It is to be determined which of 10 crystals of space group Cm reaches a shear modulus of 17 GPa, with a tolerance of 2 GPa. The calculations are run one candidate at a time in SevenNet, with SevenNet-l3i5. From earlier calculations, the following values of volume per atom are available for the candidates:

| candidate | volume per atom (Å³) |
|---|---|
| NaLiY2S4 | 21.7 |
| Co4SiGe3 | 13.1 |
| Al5CuPt | 15.3 |
| TaNb2VP4 | 15.5 |
| Cd2Hg2SeS3 | 27.6 |
| Ga7SbAs2P4 | 22.7 |
| Si5Ge3Sn4 | 27.4 |
| BaSr2CdFe2O6 | 15.5 |
| AlGa6As5P2 | 22.8 |
| Mg3ZnSe4 | 26.2 |

The candidates were chosen with the help of a trend seen in earlier results for crystals of space group Cm: where the volume per atom is larger, the shear modulus is mostly lower.

1. The search is started with NaLiY2S4. Its shear modulus is found to be 27 GPa.
2. The value lies above the target, and a candidate with a larger volume per atom is taken: AlGa6As5P2 (22.8 Å³), which gives 33 GPa.
3. The result for AlGa6As5P2 moved away from the target, against the rule of thumb, so the volume per atom is not all that counts. The search is continued. With the result above the target, Mg3ZnSe4 is calculated next, as its volume per atom of 26.2 Å³ is larger. This yields 17 GPa.

This crystal matches the target of 17 GPa within the tolerance and is taken as the result of the search.